This part looks for a crystal among 9 crystals of space group P3m1 that contain tellurium whose formation energy is -0.3846 eV/atom, with a tolerance of 0.0100 eV/atom. Candidates are calculated one after the other with PBE, using ABINIT.

Earlier calculations give the volume per atom for every candidate, as shown in the following table.

\begin{tabular}{lr}
\hline
candidate & volume per atom (Å³) \\
\hline
Zn2Cd3HgTe6 & 34.151 \\
CdPbTe2 & 41.947 \\
MgZnTe2 & 31.983 \\
MgZn2TeS2 & 24.218 \\
Zn4TeSeS2 & 23.275 \\
HgZnTe2 & 33.150 \\
HgCdTe2 & 36.585 \\
Zn2HgTeS2 & 25.465 \\
Zn2CdTeS2 & 25.219 \\
\hline
\end{tabular}

Previous results for crystals of space group P3m1 that contain tellurium indicate that the formation energy is mostly higher where the volume per atom is larger. This relation guided the search.

The search starts with MgZnTe2, which gives -0.6586 eV/atom. This is too low, so the next candidate has a larger volume per atom: CdPbTe2, with 41.947 Å³. It gives -0.3279 eV/atom. The value is too high. The next choice is therefore HgCdTe2, which has a smaller volume per atom of 36.585 Å³, and its result is -0.3082 eV/atom. Here the rule of thumb fails, because the result for HgCdTe2 moved away from the target. The volume per atom alone does not decide the outcome, so the search continues. Since the result is above the target, a crystal with a smaller volume per atom is chosen next. This is Zn2Cd3HgTe6, whose volume per atom is 34.151 Å³, and it gives -0.3882 eV/atom. Since this lies within the tolerance, this crystal is the one being searched for.